### Finding the biaxial strain in the (0001) plane that gives Zn3AlInO6 (R3m) a target density

Our aim is a density of 5.85 g/cm³ for Zn3AlInO6 (R3m), within 0.01 g/cm³. The setting to vary is the biaxial strain in the (0001) plane, and each run is an LDA calculation in VASP. Runs can be done at -1, -0.5, 0, +0.5 and +1 %, but not at any setting in between or beyond.

At 0 %, the first result is 5.88 g/cm³. The current result is too high. Given that stretching a crystal usually lowers its density, the setting +1 % is the sensible next step, and it yields 5.82 g/cm³. Drawing a straight line through the last two points puts the target near +0.50 %, so we run at +0.5 %, the closest setting available, and get 5.85 g/cm³. That is close enough to the target of 5.85 g/cm³, so the search ends after three runs.